### CdF2 (fluorite): volume per atom controlled by pressure

Target: a volume per atom of 12.71 Å³ ± 0.05 Å³ for CdF2 (fluorite). Setting varied: pressure. Method: PBEsol, run in VASP. Only the settings 0, 2.5, 5 and 10 GPa are available for runs.

At 0 GPa the first run gives 13.09 Å³. 5 GPa is chosen next, because the value is too high and pressure lowers the volume per atom. It gives 12.56 Å³. The last two runs give a linear estimate of about 3.6 GPa. At 2.5 GPa, the nearest available setting, the result is 12.82 Å³. Neither 2.5 GPa nor 5 GPa, which are neighbours, gives a result within the tolerance of the target, although 12.71 Å³ lies between their results. The best is 2.5 GPa at 12.82 Å³. Interpolating linearly gives about 3.6 GPa for the target.